Target: net spin moment per atom of 1.085 μB (tolerance 0.030 μB). Candidates: 8 crystals of space group I4/mmm that contain nickel. Method: LDA, VASP, one candidate per run. The calculations use structures previously relaxed with PBEsol. Earlier calculations give the following density of states near the Fermi level for each candidate.

```
candidate  DOS within 0.2 eV of the Fermi level (states/eV per atom)
AlNi7                                                          1.375
MnGaNi2                                                        0.630
CoNi3                                                          1.308
FeNi3                                                          1.038
FeNi2                                                          0.974
Ni2Cu                                                          1.859
Co2NiMo2                                                       1.227
CoNi8                                                          1.451
```

The choice of the next candidate follows a trend seen in earlier results for crystals of space group I4/mmm that contain nickel: a higher density of states near the Fermi level mostly comes with a smaller net spin moment per atom.

For Ni2Cu, the first candidate, the calculation gives 0.255 μB.

The value is too low. FeNi2, whose density of states near the Fermi level is lower at 0.974 states/eV per atom, is calculated next and gives 1.192 μB.

Fitting a straight line to the last two points gives a density of states near the Fermi level of about 1.075 states/eV per atom. FeNi3, at 1.038 states/eV per atom, is the nearest match left. It yields 1.083 μB.

This is the crystal being searched for, and the search ends.